## Search over share of Ba replaced by Sr for a target lattice parameter c in BaNiO2 (Cmcm)

The task was to find the share of Ba replaced by Sr at which the lattice parameter c of BaNiO2 (Cmcm) reached 4.7417 Å, within 0.0050 Å. This was determined with HSE06 calculations in VASP. No runs could be made outside the settings 0, 25, 50, 75 and 100 %.

A first calculation at 75 % returned 4.7503 Å. This was too high. With only one run, the direction was not yet known, so a second run was made at 25 %. It gave 4.7797 Å. The last two runs, joined by a straight line, indicated about 90 %. At 100 %, the closest available, the result was 4.7261 Å. No setting met the tolerance. The target of 4.7417 Å lay between the results for the neighbouring settings 75 % and 100 %, but neither result was close enough. The closest was 75 %, with 4.7503 Å. Linear interpolation between the two put the target at about 84 %.

The runs described above are listed below in the order in which they were carried out.

| share replaced (%) | c (Å) |
|---|---|
| 75 | 4.7503 |
| 25 | 4.7797 |
| 100 | 4.7261 |